We looked for the biaxial strain in the (001) plane at which W18O49 (P2/m) has a volume per atom of 13.28 Å³, to within 0.02 Å³, using r2SCAN+SOC in the unnamed plane-wave code. Calculations could be set up at -0.75, 0, +0.75 and +1.5 % and at no other settings.

The first run, at -0.75 %, gave 13.02 Å³. Because stretching a crystal usually gives it more volume and the last result was too low, the next setting followed directly: +0.75 %. Its run gave 13.28 Å³. The value was within the tolerance, so we stopped after two runs.